Finding a target density among crystals of space group Cm

Among 15 crystals of space group Cm, we look for one with a density of 6.386 g/cm³, within 0.200 g/cm³. We calculate candidates one by one with PBE in the unnamed plane-wave code. The table lists the mean atomic mass of each candidate, which we already know.

| candidate | mean atomic mass (u) |
|---|---|
| Zn4CdSe2S3 | 62.8 |
| Al2In6AsN7 | 57.2 |
| ZnCd3Se2S2 | 78.1 |
| Si3Ge4Pb2C | 80.1 |
| ZnSnBi2O6 | 69.8 |
| Al5GaSb2As4 | 62.3 |
| HfTiO4 | 48.4 |
| Y2Al3BN6 | 29.5 |
| Li4Nb3Mn3Te2O16 | 35.1 |
| MnHgSe2 | 103.4 |
| In8AsN7 | 68.2 |
| Zn5CdO6 | 44.6 |
| FePdPt | 119.1 |
| Ti6TaVC4 | 47.3 |
| GaNiAgPd | 85.7 |

Among crystals of space group Cm, a higher mean atomic mass mostly goes with a higher density, according to earlier results. This guides our next pick.

For ZnSnBi2O6, our first candidate, the density is 7.720 g/cm³.

The value is too high. Next comes Al2In6AsN7, whose mean atomic mass of 57.2 u is lower, and it gives 5.960 g/cm³.

We fit a straight line to the last two results and read off a mean atomic mass of about 60.2 u. Next is Al5GaSb2As4, whose mean atomic mass of 62.3 u is closest. It gives 4.049 g/cm³.

The value for Al5GaSb2As4 departs from the target, against expectation. We keep in mind that the mean atomic mass is only a guide, and go on. We need a higher value, so we choose In8AsN7, with a higher mean atomic mass of 68.2 u. Its result is 6.503 g/cm³.

This is the crystal we are looking for, so the search stops here.